# Volume per atom of Mg4ZrSnO8 (P2/m) as a function of biaxial strain in the (001) plane

The workflow varies the biaxial strain in the (001) plane for Mg4ZrSnO8 (P2/m). It stops when the calculated volume per atom is within 0.030 Å³ of 11.705 Å³. All runs use r2SCAN in VASP. Runs are possible only at the following settings: 0, +1.5, +3 and +4.5 %.

The starting setting is +1.5 %. The calculated value there is 11.477 Å³.
The current value is too low. It is known that stretching a crystal usually gives it more volume. The search therefore moves to +4.5 %, which gives 11.928 Å³.
The last two results define a straight line. This line meets the target at about +3.0 %. The next run uses the nearest setting, +3 %, and gives 11.703 Å³.
This meets the tolerance. The workflow ends the search.

The table below lists all runs described above, in the order in which they were made.

| strain (%) | volume per atom (Å³) |
|---|---|
| 1.5 | 11.477 |
| 4.5 | 11.928 |
| 3 | 11.703 |